The question: which of 16 crystals that contain indium has a volume per atom of 11.6 Å³, within 0.8 Å³? The volume per atom is calculated with PET-OMat-S in UPET 0.3.1, for one candidate at a time. The known values of mean atomic mass for the candidates are as follows.

| candidate | structure | mean atomic mass (u) |
|---|---|---|
| MgIn2As | Cm | 82 |
| In3Au2Pd | R3m | 141 |
| GaInTeS | Fmmm | 86 |
| In2S3 | I4_1md | 65 |
| TiGa3In2Sb6 | Pmm2 | 101 |
| AlIn4AsN4 | Imm2 | 62 |
| GaIn2N3 | P3m1 | 57 |
| In3Ag2Au3Pd4 | P-3m1 | 131 |
| YSc2InN4 | I-4m2 | 44 |
| InPd2Sb | P4/mmm | 112 |
| Sc2AlInN4 | Fmmm | 36 |
| In4As3P | Cm | 89 |
| GaInSbP | P3m1 | 84 |
| In6As4PN | Pmm2 | 86 |
| ScAlIn2N4 | P2/m | 45 |
| Sc2InN3 | I-4m2 | 41 |

Earlier results for crystals that contain indium show a pattern. Those with a higher mean atomic mass mostly have a larger volume per atom. This guides our choice.

First up is GaIn2N3, with a result of 14.6 Å³.

The result is above the target. We move to YSc2InN4, with a lower mean atomic mass of 44 u. Its result is 12.8 Å³.

That is too high. So we pick a crystal with a lower mean atomic mass: Sc2InN3, whose mean atomic mass is 41 u. It gives 15.1 Å³.

So Sc2InN3 moved us away from the target. The rule of thumb fails here, and the mean atomic mass is not the whole story. The search goes on. A lower mean atomic mass should bring the value down. So we try Sc2AlInN4, at 36 u. The result is 11.2 Å³.

The search ends here. This crystal is the one.